# Selection of a crystal by c-axis lattice thermal conductivity at 300 K from crystals that contain silicon

The task was to identify which of 13 crystals that contain silicon has a c-axis lattice thermal conductivity at 300 K of 60.8 W/(m K) within 10.0 W/(m K). The c-axis lattice thermal conductivity at 300 K was computed successively for individual candidates with PET-OMAD-S in UPET. The following table gives the Debye temperature of the candidates, taken from earlier calculations.

```
candidate	elastic Debye temperature (K)
SiO2 (rutile)	1147
Si4GeSn (I-4m2)	371
Si3Ge11 (R3m)	351
SiO2 (P3_121)	545
SiGe2 (I4_1/amd)	370
TiSi2C3 (I-4m2)	700
SiC (P6_3mc)	1112
Si9Ge (I-4)	523
Mg3ZnSi2O8 (R-3m)	764
SiO2 (I-42d)	479
SiSe2 (I-42d)	215
SiS2 (I-42d)	298
SiC (wurtzite)	1143
```

The choice of candidates was guided by earlier results for crystals that contain silicon, in which a higher Debye temperature mostly goes with a higher c-axis lattice thermal conductivity at 300 K. The first candidate, SiC (wurtzite), gives a c-axis lattice thermal conductivity at 300 K of 414.5 W/(m K). As the result exceeds the target, we turned to a crystal with a lower Debye temperature, namely SiSe2 (215 K), which yields 3.9 W/(m K). Linear estimation from the two most recent results points to a Debye temperature of about 344 K. Among the remaining crystals, Si3Ge11, with 351 K, is closest and gave 22.0 W/(m K). Fitting a straight line to the last two points, the target corresponds to a Debye temperature near 643 K. TiSi2C3, at 700 K, is the nearest candidate left and yields 61.7 W/(m K). As this value matches the target within the tolerance, the search ends with this crystal, after four runs in total.